We seek, among 12 crystals that contain hafnium, a crystal whose effective hole mass equals 0.63 mₑ to within 0.05 mₑ. Each candidate is computed in turn with LDA in GPAW. From earlier calculations, the band gap of every candidate is already known and is given in the following table.

\begin{tabular}{lrr}
\hline
candidate & structure & band gap (eV) \\
\hline
HfPdPb & half-Heusler & 0.317 \\
Ba2HfSi2O8 & P4bm & 4.320 \\
HfSiGeSnO8 & P-1 & 2.290 \\
Sr2HfTiO6 & I4/m & 2.802 \\
HfSi4GeN8 & R3m & 1.439 \\
HfPtSe2S2 & Pm & 0.307 \\
Sr3HfTi2O9 & P-3m1 & 2.259 \\
ZrHfPb2S6 & Pmc2\_1 & 0.914 \\
Ba2ZrHfO6 & Fm-3m & 3.317 \\
HfTiPb2O6 & I4/m & 2.035 \\
ZrHf3O8 & C2/m & 3.763 \\
ZrHf3O8 & P-43m & 4.258 \\
\hline
\end{tabular}

The choice of candidates relies on a trend from earlier results for crystals that contain hafnium: a larger band gap mostly goes with a larger effective hole mass.

First in line is Ba2HfSi2O8, with an effective hole mass of 3.20 mₑ. Next is HfPtSe2S2, whose band gap of 0.307 eV is smaller. Its result is 0.61 mₑ. With this, the crystal sought is found after two runs.